## Selection of crystals of space group Cm with a given effective electron mass

We search 10 crystals of space group Cm for an effective electron mass of 0.171 mₑ, within 0.020 mₑ, calculating one candidate at a time with PBEsol in VASP. Values of the band gap for all candidates were available from earlier calculations and are collected below.

```
candidate    band gap (eV)
Al2Ga2As3P            0.99
CdHgPbTe2Se           0.59
CsRb3Se6              0.68
Mg2GeSnO4             1.67
Y3AlInN5              1.22
La3Al3N2O6            2.40
Cd7HgSe8              0.31
Mg3Cd4Te6Se           1.20
BaZr2PbO6             3.42
CaMg5Se6              2.55
```

Since earlier results for crystals of space group Cm mostly pair a larger band gap with a larger effective electron mass, the candidates are chosen accordingly. The search begins with Al2Ga2As3P. Its effective electron mass is 0.088 mₑ. Below the target, the search moves to a larger band gap and takes Mg3Cd4Te6Se (1.20 eV). This gives 0.116 mₑ. A linear estimate from the last two results places the target near a band gap of 1.61 eV. The closest remaining candidate is Mg2GeSnO4, at 1.67 eV, with 1.847 mₑ. Joining the last two results by a straight line gives about 1.21 eV as the band gap for the target. Y3AlInN5, with 1.22 eV, is nearest among those left and gives 0.403 mₑ. The search produced no match. Its rule and the results obtained narrow the required band gap to between 1.20 eV and 1.22 eV, and no candidate still untested lies in that range. Of the crystals computed, Mg3Cd4Te6Se gave the closest value, 0.116 mₑ.